I search for the share of Sr replaced by Mg at which the longitudinal speed of sound of SrO (rock salt) comes to 7.9 km/s, accepting a deviation of 0.1 km/s. Each run is a PBEsol+D3(BJ) calculation in SIESTA 5.4.2. For the calculations, I am limited to 0, 25, 50 and 75 %.

My first calculation is at 25 %, and the result is 6.5 km/s.

The result falls short of the target. I do not yet know the direction, so I try 0 % next, giving 6.0 km/s.

I draw a straight line through the last two results. It meets the target near 95 %, so I run at 75 %, the closest setting, and get 7.9 km/s.

The result lies within the tolerance, and I end the search.

The following table gathers the runs in sequence, from the first to the last.

```
share replaced (%)  longitudinal speed of sound (km/s)
25                                                 6.5
0                                                  6.0
75                                                 7.9
```